**Crystals of three elements: search for a prescribed refractive index**

Calculations with r2SCAN in the unnamed plane-wave code are carried out on 11 crystals of three elements, one at a time, to find one with a refractive index of 2.416, within 0.050. For all candidates, the minimum direct gap has already been calculated. The values are collected below.

| candidate | structure | minimum direct gap (eV) |
|---|---|---|
| GaAl3N4 | Pm | 4.146 |
| Ga4AsP3 | Amm2 | 1.709 |
| Ca2SiO4 | I4/mmm | 5.714 |
| MgHfSe3 | R-3 | 2.116 |
| Ga2AsP | Pmn2_1 | 1.580 |
| SiPb2O4 | I4/mmm | 2.535 |
| HfSi3O8 | Immm | 4.294 |
| SnSiO4 | Cmmm | 3.023 |
| SrMg2O3 | Immm | 4.093 |
| Ba2PbO4 | I4/mmm | 2.243 |
| Pb2SO5 | C2/m | 3.711 |

Earlier results for crystals of three elements show that those with a larger minimum direct gap mostly have a lower refractive index. This relation is used to guide the choice of candidates.

1. GaAl3N4 is taken as the first candidate. The calculated refractive index is 2.115.
2. The value lies below the target. The search therefore moves to Pb2SO5, whose minimum direct gap of 3.711 eV is smaller, and obtains 1.951.
3. The outcome for Pb2SO5 runs against the rule of thumb, as it moves away from the target. The minimum direct gap is therefore not a complete guide, and further candidates are considered. Since the result falls short of the target, the next candidate should have a smaller minimum direct gap. SiPb2O4, at 2.535 eV, is selected and yields 2.447.

With this result the search is complete after three runs. The crystal matches 2.416 within the tolerance.